Here the question is which of 16 crystals that contain nitrogen gives a longitudinal speed of sound of 7.6 km/s. A deviation of 0.1 km/s is allowed. The longitudinal speed of sound is calculated candidate by candidate, using r2SCAN in the unnamed code.

The table below shows the known mean atomic mass of each candidate.

| candidate | mean atomic mass (u) |
|---|---|
| Sc3AgN (Pm-3m) | 51.35 |
| Y2Sc5AlN8 (P4/mmm) | 33.85 |
| HfTi2CN2 (I4/mmm) | 52.37 |
| GaInN2 (P3m1) | 53.14 |
| HfMoN2 (P-6m2) | 75.61 |
| TaNb3N4 (P-6m2) | 64.46 |
| Zr2HfTiN4 (I-4m2) | 58.10 |
| Al5AsP3N (Imm2) | 31.68 |
| Hf2TaC2N (P-3m1) | 95.99 |
| ZrHfCN (P4/mmm) | 73.93 |
| TiMoN (P3m1) | 52.61 |
| Sc3AlGaInN6 (Cm) | 35.87 |
| Ga2InN3 (P-3m1) | 49.38 |
| HfNbN (P3m1) | 95.13 |
| Zr2HfNbN4 (P-6m2) | 63.73 |
| Sc2InN3 (Immm) | 41.13 |

Earlier results cover crystals that contain nitrogen. In them, the longitudinal speed of sound is mostly lower where the mean atomic mass is higher. This helps decide which candidate to try.

Start with HfMoN2. The calculation gives 6.5 km/s.

The value falls short. So the search moves to a lower mean atomic mass. Next is GaInN2, with 53.14 u. It yields 6.3 km/s.

Against the rule of thumb, GaInN2 moved the result away from the target. The mean atomic mass is not the only factor. The search continues. Since the result falls short of the target, the next candidate is chosen with a lower mean atomic mass. This is Al5AsP3N, with a mean atomic mass of 31.68 u, and its calculation yields 7.8 km/s.

Use a straight line through the two latest results. It suggests a mean atomic mass of about 34.54 u. The nearest candidate left is Y2Sc5AlN8, at 33.85 u. It gives 9.2 km/s.

This step went the wrong way. Y2Sc5AlN8 was chosen for its mean atomic mass, but the result moved away. The mean atomic mass alone does not decide. The search continues. As the value exceeded the target, TiMoN, whose mean atomic mass is higher at 52.61 u, was calculated next and gave 7.6 km/s.

This crystal meets the target of 7.6 km/s. The search is complete.